You wanted to know what share of Se replaced by Te brings the mean nearest-neighbour distance of ZnSe (zinc blende) to 2.541 Å, give or take 0.009 Å. I ran PBEsol calculations in VASP to find out. I should mention that I'm limited to 0, 25, 50, 75 and 100 %, and runs at any other setting aren't possible.

Starting at 50 %, I obtained 2.507 Å. This falls short of the target. With only one point it is unclear in which direction to move, so the next run was at 75 %, which gave 2.535 Å. That falls within the tolerance, so no further runs were needed.